Finding the pressure that gives GeSn3O8 (I-42m) a desired mean nearest-neighbour distance

At which pressure does the mean nearest-neighbour distance of GeSn3O8 (I-42m) come to 1.922 Å, within 0.001 Å? We settle this by calculations with PBEsol in the unnamed plane-wave code. Calculations are available only at the following settings: 0, 5, 10 and 15 GPa.

At 0 GPa, the first run gives 1.938 Å. With the result too high, we can rely on a simple physical fact: pressure usually brings the atoms closer together. The setting that this suggests next is 5 GPa, and it gives 1.929 Å.

A linear estimate from the last two points puts the target near 8.9 GPa, so we run at 10 GPa, the closest setting, and obtain 1.921 Å. The result lies within the tolerance of the target value, so no further runs are needed.

The following table gathers the runs described in this section, arranged in the order in which they were performed.

| pressure (GPa) | mean nearest-neighbour distance (Å) |
|---|---|
| 0 | 1.938 |
| 5 | 1.929 |
| 10 | 1.921 |